Si2GeN4 (P1): setting the volume per atom by means of strain along [010] under uniaxial stress

The aim is to find the strain along [010] under uniaxial stress at which the volume per atom of Si2GeN4 (P1) reaches 11.384 Å³, within 0.004 Å³. This is determined by calculations with PET-OMat-S in UPET. Calculations are available only at the following settings: -0.5, 0, +0.5 and +1 %.

A first calculation is carried out at 0 %. It gives 11.328 Å³. With the value too low, the relation that stretching a crystal usually gives it more volume determines the side on which to continue. The run at +0.5 % returns 11.358 Å³.

On a linear estimate from the last two runs, the target lies near +0.93 %. The closest setting available is +1 %, and the result there is 11.387 Å³. The result matches the target within the tolerance, and the workflow stops after three runs.